This part of the data set asks which of 10 crystals of four elements has an effective electron mass of 1.11 mₑ, within 0.02 mₑ. The effective electron mass is calculated for one candidate at a time with PBE in GPAW. Earlier calculations give the minimum direct gap for every candidate, as shown in the following table.

```
candidate    structure  minimum direct gap (eV)
MgPb2SeS2         P3m1                     0.73
CsYTi2O6        P4/mmm                     1.76
GePb2SeS2         P3m1                     0.47
ZnCdSeS             Cm                     0.99
Pt2Sn2SeS7          Cm                     1.08
Al2In3As4P          Cm                     0.47
Rb2Au2I3Cl3       Fmm2                     0.55
SrHf2PbO6         Pmm2                     3.36
RbNaAu6S4           Cm                     1.14
NaBiCl2F2         P4mm                     2.72
```

For crystals of four elements, the minimum direct gap and the effective electron mass have mostly risen together in earlier results. Those with a larger minimum direct gap tend to have a larger effective electron mass, and this guides the choice.

1. The search starts with RbNaAu6S4, whose effective electron mass turns out to be 0.35 mₑ.
2. To bring the result up, the search picks a crystal with a larger minimum direct gap: SrHf2PbO6 (3.36 eV). It gives 1.10 mₑ.

At 1.10 mₑ, the value for SrHf2PbO6 is close enough to 1.11 mₑ, and the search stops after two runs.